Finding the biaxial strain in the (001) plane that gives ZrGeO4 (I4_1/a) the wanted mean nearest-neighbour distance

Using the unnamed code with PBEsol, I searched for the biaxial strain in the (001) plane at which the mean nearest-neighbour distance of ZrGeO4 (I4_1/a) comes to 1.869 Å, within 0.002 Å. The runs are limited to the following settings: 0, +1.5, +3 and +4.5 %.

At 0 % the result is 1.840 Å. The value so far is too low. Since stretching a crystal usually moves its atoms apart, the next run goes to +1.5 %, which gives 1.854 Å. The last two runs, joined by a straight line, hit the target at roughly +3.1 %. +3 % is the nearest setting I can use, and it gives 1.868 Å. That is within the tolerance, so the search stops here.